This section asks what biaxial strain in its plane brings the minimum direct gap of MoS2 (single layer) to 1.95 eV. A tolerance of 0.03 eV applies, and the calculations use PBEsol in GPAW. No settings other than -2.4, -1.2, 0, +1.2 and +2.4 % can be run.

A first run at 0 % gives 1.79 eV.

This value is too low. One run does not show which way to move, so a second run is made at −1.2 %. It gives 1.94 eV.

This lies within the tolerance of the target, and the search ends.